We ask at which biaxial strain in the (001) plane the volume per atom of NbO2 (Pbca) reaches 10.73 Å³ within 0.03 Å³, and answer this with PBE calculations in Quantum ESPRESSO. We compute this quantity only at -2, -1, 0, +1 and +2 %.

The search begins at 0 %, which yields 10.96 Å³. Because stretching a crystal usually gives it more volume and the present value is too high, we choose -1 % as the next setting. It gives 10.82 Å³. The straight line through the two most recent points crosses the target at roughly -1.6 %. Running at -2 %, as close as the settings allow, gives 10.71 Å³. The result meets the tolerance, and no further runs are needed.